### Biaxial strain in the (001) plane required for a chosen density in CuSn4 (Ccce)

We looked for the biaxial strain in the (001) plane that brings the density of CuSn4 (Ccce) to 7.123 g/cm³ (tolerance 0.009 g/cm³), calculating with CHGNet 0.3.0 in the chgnet package. The settings open to us are limited to -2, -1, 0, +1 and +2 %.

A first calculation at -1 % yields 7.271 g/cm³.

The value so far is too high. Since stretching a crystal usually lowers its density, the next run uses +1 %, which gives 7.172 g/cm³.

From the last two runs, a linear estimate gives roughly +2.0 %. The run at +2 %, the closest available, yields 7.126 g/cm³.

That falls within the tolerance, which ends the search after three runs.

Every run mentioned above appears in the table that follows, listed in order of calculation.

\begin{tabular}{lr}
\hline
strain (\%) & density (g/cm³) \\
\hline
-1 & 7.271 \\
1 & 7.172 \\
2 & 7.126 \\
\hline
\end{tabular}